**How the strain along [010] under uniaxial stress can be chosen to give ZnCdSeS (Pmm2) a required volume per atom**

Here the aim is to adjust the strain along [010] under uniaxial stress until the volume per atom of ZnCdSeS (Pmm2) comes within 0.020 Å³ of 23.697 Å³. Each run is a calculation with PBEsol in VASP 6.6.1. In the present case, a calculation can be run at 0, +1.2, +2.4 and +3.6 % only.

We begin at 0 % and obtain 23.478 Å³. The current value is too low. From physics we expect the following: stretching a crystal usually gives it more volume. Following this, we continue with +1.2 % and obtain 23.569 Å³. Assuming a straight line through the two most recent points, we expect the target at about +2.9 %. The run at +2.4 %, the nearest available setting, gives 23.654 Å³. We moved the right way, but not far enough. The next run is therefore at +3.6 %, further on, and gives 23.732 Å³. The search ends without a setting that meets the tolerance. The target of 23.697 Å³ lies between the results for +2.4 % and +3.6 %, which are neighbouring settings, but neither result is close enough. The closer of the two is +3.6 %, with 23.732 Å³. A straight line between the two results reaches the target at about +3.1 %.